Calculations with SCAN in VASP 6.6.1 were used to locate the strain along [100] under uniaxial stress at which the uniaxial stress of AlInAs2 (P-4m2) came to 0.667 GPa, within 0.100 GPa. Only the settings -1.6, -0.8, +0.8 and +1.6 % were available for the calculations.

A first calculation was performed at −0.8 % and yielded −0.730 GPa. It is known that more stretching needs more tensile stress. As the current value was too low, +0.8 % was tried next and yielded 0.707 GPa. The target of 0.667 GPa was thus met within the tolerance, and no further runs were made. Exactly 0.667 GPa would be reached at about +0.755 %, as estimated by interpolation between the runs.